We seek, among 12 crystals that contain hafnium, one with a maximum zone-centre phonon frequency without LO shift of 223.80 cm⁻¹ (tolerance 30.00 cm⁻¹). Candidates are calculated one by one with PBE in VASP 6.6.1. The table gives the known mean atomic mass of each candidate.

| candidate | mean atomic mass (u) |
|---|---|
| Hf2CO (R-3m) | 96.25 |
| HfSi3O8 (P2) | 32.56 |
| HfV3O8 (P-4m2) | 38.28 |
| HfPbO4 (Cmmm) | 74.95 |
| ZrHfSiO6 (P3m1) | 43.75 |
| ZrHf3O8 (C222) | 62.89 |
| HfTiPb2O6 (Pmm2) | 73.68 |
| Mg4HfN4 (P-43m) | 36.86 |
| Hf2Sn2PI (P4mm) | 125.38 |
| KLaHf2O6 (Amm2) | 63.10 |
| HfTa2 (cubic Laves) | 180.13 |
| CaHfMoO6 (F-43m) | 45.61 |

We are guided by earlier results for crystals that contain hafnium: where the mean atomic mass is higher, the maximum zone-centre phonon frequency without LO shift is mostly lower.

We begin with CaHfMoO6, which gives 920.98 cm⁻¹.

Too high, so HfTa2 is tried next, with its higher mean atomic mass of 180.13 u. Result: 227.98 cm⁻¹.

This crystal therefore meets the requirement, which ends the search.